# Mean nearest-neighbour distance of W (bcc) as a function of thickness of a film with (111) faces

We look for the thickness of a film with (111) faces that brings the mean nearest-neighbour distance of W (bcc) to 2.552 Å. A deviation of 0.006 Å is allowed. The method is PET-OMAD-S, in UPET 0.3.1. We can run the calculation at 3.6, 4.6, 5.5 and 6.4 Å only.

The first run is at 6.4 Å. It gives 2.601 Å.

The first value was too high, and it came from an end setting. Only one direction is open. The next run uses 4.6 Å and gives 2.501 Å.

The target lies between the results at 4.6 Å and 6.4 Å. So the next run is at 5.5 Å, between them. It gives 2.554 Å.

The value lies within the tolerance, so we stop.

All runs described above are listed here in order.

```
thickness (Å)  mean nearest-neighbour distance (Å)
6.4                                          2.601
4.6                                          2.501
5.5                                          2.554
```